We search 13 crystals that contain tungsten for a density of states near the Fermi level of 0.32 states/eV per atom, allowing 0.03 states/eV per atom either way. One candidate at a time, the density of states near the Fermi level is calculated with PBEsol in GPAW.

The table below gives the volume per atom for each candidate, taken from earlier calculations.

```
candidate  structure  volume per atom (Å³)
AlW             Cmmm                  15.1
TiWSi          P-62m                  14.8
TiTa2W2C5       C2/m                  10.5
WSe2        P4_2/mnm                  20.9
Cd2RhW       Heusler                  16.5
ZrW2N3         P-3m1                  10.5
VWSi3Ge         P4mm                  13.4
HfWN2          P-3m1                  10.7
WMo4As4P          Cm                  15.5
RuWP2         Pmn2_1                  13.7
MnWSi2          Amm2                  13.0
TiAl4W          Amm2                  15.2
RuW           P4/mmm                  14.5
```

For crystals that contain tungsten, earlier results point to a simple trend: the volume per atom and the density of states near the Fermi level tend to rise together, so a larger volume per atom mostly means a higher density of states near the Fermi level. That trend guides our choice.

We begin with WMo4As4P, which gives 0.45 states/eV per atom. The value lies above the target, so we turn to TiWSi, whose volume per atom of 14.8 Å³ is smaller. It comes out at 0.88 states/eV per atom. TiWSi did not behave as the rule of thumb suggested: its result moved away from the target. So the volume per atom is not the whole story, and we keep searching. We are too high, which points to a crystal with a smaller volume per atom. With 10.5 Å³, TiTa2W2C5 fits, and it gives 0.34 states/eV per atom. This is the crystal that meets the target, found after three runs.